Which of the titanium-doped crystals that contain carbon has the wanted substitution energy?

The task is to find, among 13 titanium-doped crystals that contain carbon, a crystal whose substitution energy is -0.768 eV to within 0.050 eV. I run PBEsol calculations in VASP 6.6.1 for one candidate after another.

I start from the change in volume per atom of each candidate, known from earlier calculations:

| candidate | crystal structure | defect | change in volume (%) |
|---|---|---|---|
| Hf2CO | R-3m | Ti-doped, cell of 28 atoms | -1.0 |
| NbC | I4/mmm | Ti-doped, −0.8% biaxial strain in the (001) plane, cell of 32 atoms | -0.2 |
| Hf2CN | C2/m | Ti-doped, cell of 32 atoms | -0.9 |
| YNi2B2C | I4/mmm | Ti-doped, cell of 30 atoms | -2.3 |
| TaNbC2 | P-6m2 | Ti-doped, cell of 32 atoms | -0.5 |
| ZrHf2CN2 | I4/mmm | Ti-doped, cell of 30 atoms | -1.4 |
| VC | rock salt | Ti-doped, cell of 32 atoms | 0.8 |
| ZrHfCN | R3m | Ti-doped, cell of 28 atoms | -1.4 |
| ZrNb2CN2 | Immm | Ti-doped, cell of 30 atoms | -1.4 |
| Zr2TaC2N | I4/mmm | Ti-doped, cell of 30 atoms | -1.4 |
| Zr3VC4 | Pm-3m | Ti-doped, cell of 32 atoms | 0.6 |
| Hf2MoSiC4 | P3m1 | Ti-doped, cell of 32 atoms | -2.3 |
| Zr2CN | R-3m | Ti-doped, cell of 28 atoms | -1.4 |

I choose the next candidate using a trend from earlier results: in titanium-doped crystals that contain carbon, a larger change in volume per atom mostly comes with a lower substitution energy.

The first candidate is Ti-doped ZrHf2CN2. Its substitution energy comes out as 0.096 eV.

Since the value is too high, I choose a crystal with a larger change in volume per atom, namely Ti-doped NbC at -0.2 %. Its result is -0.720 eV.

This candidate is the one I wanted, found after two runs.